**Finding the share of W replaced by Hf that gives W3MoN4 (Pmn2_1) the wanted density**

Our question is this: which share of W replaced by Hf brings the density of W3MoN4 (Pmn2_1) to 13.31 g/cm³, to within 0.09 g/cm³? To find out, we run calculations with LDA in the unnamed plane-wave code. We can only run the calculations at the following settings: 0, 33.3, 50, 83.3 and 100 %. Values in between are not available.

For a start, we try 0 %, which gives 14.82 g/cm³. Here is what we know so far: the first run used the end of the range, and its value is too high. The remaining settings all lie on one side of it. Trying 50 % next, we get 13.98 g/cm³. A linear estimate based on the last two runs points to about 90 %. At 83.3 %, the nearest available setting, the result is 13.36 g/cm³. This falls within the tolerance, so the search is finished.